This section searches 9 crystals that contain molybdenum for an elastic constant C11 of 179.38 GPa within 20.00 GPa. Each candidate is calculated in turn with PET-OMat-S in UPET 0.3.1.

The following table shows the formation energy of each candidate, taken from earlier calculations.

| candidate | structure | formation energy (eV/atom) |
|---|---|---|
| TaMo2CN2 | P3m1 | -0.548 |
| Al10CoMo | R-3 | -0.157 |
| Pd2RuMo3Si3 | P3m1 | 0.057 |
| TiPt2Mo5 | P-4m2 | -0.241 |
| Ga7Mo | Fm-3m | 0.097 |
| Ta2Mo4CN5 | P3m1 | -0.543 |
| Hf2TiMo | Heusler | 0.055 |
| TaMoN2 | P4/mmm | -0.552 |
| Al5Mo | R32 | -0.229 |

The choice follows a trend from earlier results for crystals that contain molybdenum: where the formation energy is higher, the elastic constant C11 is mostly lower. We calculate TaMo2CN2 first and obtain 582.53 GPa. To bring the result down, we take a crystal with a higher formation energy, namely Ga7Mo at 0.097 eV/atom. Its result is 120.55 GPa. A straight line through the last two results puts the target at a formation energy of about 0.015 eV/atom. Of the remaining candidates, Hf2TiMo comes closest, with 0.055 eV/atom, and gives 132.11 GPa. The last two results, joined by a straight line, point to a formation energy of about -0.117 eV/atom. Among the candidates left, Al10CoMo with -0.157 eV/atom is nearest, and its result is 184.30 GPa. The value lies within the tolerance, so this is the crystal in question and no further candidates need checking.